**Finding the biaxial strain in the (001) plane that gives WMoO6 (P2_1/m) a prescribed minimum direct gap**

The minimum direct gap of WMoO6 (P2_1/m) is to be brought to 2.27 eV, with a tolerance of 0.03 eV, by varying the biaxial strain in the (001) plane. All values are obtained from WC calculations in SIESTA. The calculations were performed on structures previously relaxed with rev-vdW-DF2. Calculations can be carried out at the following settings only: 0, +1, +2 and +3 %.

A starting value of 1.84 eV is obtained at 0 %. The first run was made at the extreme setting, and the value obtained is too low. Only settings on one side remain, so +1 % is taken next. It gives 2.06 eV. A straight-line estimate from the last two runs gives approximately +2.0 %. The nearest possible setting, +2 %, is taken, and a value of 2.26 eV results. This is within the tolerance, and the search is ended.